For In2CoAu (Cmmm), the biaxial strain in the (100) plane is varied until the volume per atom is within 0.040 Å³ of 21.415 Å³. The runs use PBE in the unnamed plane-wave code. Only the following settings can be computed: 0, +1, +2 and +3 %.

The search begins at 0 %, which gives 20.584 Å³.

So far the result is too low. It is known that stretching a crystal usually gives it more volume. This points to +1 % as the next setting, and it gives 20.835 Å³.

A linear estimate based on the last two runs gives roughly +3.3 %. The next run uses +3 %, nearest to that, and yields 21.402 Å³.

The value falls inside the tolerance, which ends the search.